The aim is to find which of 8 crystals of space group P31m that contain nitrogen has a band gap of 3.6 eV to within 0.1 eV. Candidates are taken one at a time and calculated with r2SCAN in VASP. From earlier calculations, the volume per atom of each candidate is already known. The values are listed below.

```
candidate   volume per atom (Å³)
Al6As5N                   20.119
In6Sb5N                   30.910
Al5InN6                   11.136
AlGa2In3N6                13.311
Al5GaAs2N4                13.990
AlIn5N6                   14.612
Ga6AsN5                   12.924
Al6As3P2N                 19.412
```

In crystals of space group P31m that contain nitrogen, as earlier results show, the band gap mostly decreases as the volume per atom becomes larger. This served as our guide in the search.

For Al6As5N, the first candidate, the calculated band gap is 1.3 eV.

The last result falls short, so we go to Al5InN6, where the volume per atom is smaller (11.136 Å³). The calculation gives 3.6 eV.

This crystal is the one the search was after. Finding it took two runs in total.